Among 10 crystals that contain gallium, we seek one with a band gap of 1.266 eV to within 0.050 eV, calculating the band gap with LDA in Quantum ESPRESSO 7.5 for one candidate at a time.

The mean nearest-neighbour distance of each candidate, known from earlier calculations, is listed below.

| candidate | mean nearest-neighbour distance (Å) |
|---|---|
| GaInAs2 (P3m1) | 2.48 |
| GaBAsN (P-6m2) | 1.88 |
| ScGa3 (Cu3Au type) | 2.83 |
| Ga2CdS4 (I-4) | 2.30 |
| Li5GaTeN2 (P4/mmm) | 2.06 |
| Ga3InP4 (P-4m2) | 2.36 |
| GaAlSb2 (P3m1) | 2.63 |
| GaAs (rock salt) | 2.63 |
| AlGa3P4 (P3m1) | 2.34 |
| GaMo3 (Pm-3n) | 2.51 |

Previous results for crystals that contain gallium reveal an inverse correlation: those with a larger mean nearest-neighbour distance mostly exhibit a smaller band gap. This informs the order of evaluation.

For the first candidate, GaAlSb2, the calculated band gap is 0.179 eV. Since the result lies below the target, the next candidate should have a smaller mean nearest-neighbour distance. The choice is Ga2CdS4 (2.30 Å), giving 2.136 eV. Joining the two most recent results with a straight line indicates a mean nearest-neighbour distance of roughly 2.45 Å. GaInAs2, at 2.48 Å, is the closest remaining choice and returns 0.000 eV. The last two results, joined by a straight line, point to a mean nearest-neighbour distance of about 2.37 Å. Among the candidates left, Ga3InP4 is nearest, with 2.36 Å, and gives 1.308 eV. The result agrees with 1.266 eV within the tolerance, so this crystal is the one sought.